The aim here is to identify, among 13 crystals that contain cadmium, a crystal whose maximum zone-centre phonon frequency without LO shift equals 622 cm⁻¹ within 20 cm⁻¹. Candidates are calculated one after another with PET-OMat-S in UPET.

Earlier calculations provide the volume per atom for every candidate, as given in the following table.

```
candidate   structure  volume per atom (Å³)
CdSnAs2         I-42d                29.604
K5Cd2As3       I4/mmm                31.488
Cd2TeSe         P-4m2                33.051
Cd4Te2SeS          Pm                32.038
Be3Cd3TeS5       P3m1                21.265
PrCdAu       P6_3/mmc                24.607
Cd7Te3Se3S         Cm                25.816
SrCdGe          P-6m2                28.349
V2CdC2           P4mm                15.085
CdCo4O5         I-4m2                13.092
Cd4HgTe5          I-4                36.499
AlCd2O4        spinel                12.868
TmCd        CsCl type                25.300
```

Earlier results for crystals that contain cadmium show that those with a larger volume per atom mostly have a lower maximum zone-centre phonon frequency without LO shift, and this guides the choice of candidates. The search begins with PrCdAu, whose maximum zone-centre phonon frequency without LO shift is calculated to be 140 cm⁻¹. Since the value falls short of the target, the next candidate should have a smaller volume per atom. The choice falls on AlCd2O4 (12.868 Å³), which gives 620 cm⁻¹. This identifies the crystal sought, and the search concludes after two runs.